This search uses PBE0 in VASP to find the strain along [001] under uniaxial stress at which BaSn2PbO6 (P4/mmm) reaches a band gap of 3.389 eV within 0.006 eV. Before these calculations, the structures had been relaxed with another method, r2SCAN. Runs were not possible at arbitrary settings. We could use -0.5, 0, +0.5 and +1 % and no others.

A first run at +0.5 % returns 3.433 eV. We are above the target. To learn which way to go, we need a second run, and at 0 % it gives 3.475 eV. The last two runs define a straight line, and it meets the target at about +1.02 %. Since +1 % is the nearest setting we can use, we run there and find 3.391 eV. This result meets the target within the tolerance, so we stopped the search at this point.

The next table gathers the runs from this section in the sequence in which they were done.

| strain (%) | band gap (eV) |
|---|---|
| 0.5 | 3.433 |
| 0 | 3.475 |
| 1 | 3.391 |